## Finding the strain along [001] under uniaxial stress that gives NbAsO4 (Pna2_1) its desired volume per atom

At which strain along [001] under uniaxial stress does the volume per atom of NbAsO4 (Pna2_1) reach 13.212 Å³, within 0.010 Å³? Calculations with PBEsol in VASP are used to answer this question. Within this study, a crystal can be computed at 0, +0.8, +1.6 and +2.4 % only.

At +2.4 %, the starting point, the calculation returns 13.289 Å³.
It is well established that stretching a crystal usually gives it more volume. As the current result was too high, the setting +1.6 % was the sensible next choice, and it returned 13.216 Å³.
The result falls within the tolerance, which concludes the search.